## Finding the biaxial strain in the (001) plane that gives YNbSi2O8 (I-4) the wanted mean nearest-neighbour distance

Here we search for the biaxial strain in the (001) plane at which the mean nearest-neighbour distance of YNbSi2O8 (I-4) equals 1.7451 Å to within 0.0010 Å, using PBE in GPAW 26.7.0. Calculations are only available at the following settings: -3.6, -2.4, -1.2 and 0 %.

At 0 %, the first run gives 1.7542 Å. With the value too high at this point, the physics helps: stretching a crystal usually moves its atoms apart. Following that, the next setting is -2.4 %, which gave 1.7352 Å. From a straight line through the two latest points, the target should lie near -1.1 %. At -1.2 %, the nearest available setting, we get 1.7445 Å. That is inside the tolerance for a target of 1.7451 Å, so we stop after three runs.

To keep things easy to follow, all runs are collected below in the order they were done.

| strain (%) | mean nearest-neighbour distance (Å) |
|---|---|
| 0 | 1.7542 |
| -2.4 | 1.7352 |
| -1.2 | 1.7445 |